This search varies the thickness of a film with (001) faces for ZrPtSi (Pnma). The target is a mean nearest-neighbour distance of 2.539 Å, give or take 0.001 Å. The calculations use PET-OMAD-S in UPET. The settings available for runs are 7.5, 11.3, 15.1 and 18.8 Å, and no others.

The search begins with a run at 11.3 Å, which gives 2.545 Å.

The value is too high. With one point the direction is unclear. At 18.8 Å, the second run gives 2.553 Å.

The last change made things worse. We switch to the other side and try 7.5 Å. There the value is 2.539 Å.

This falls within the tolerance of the target value, 2.539 Å. The search ends after three runs.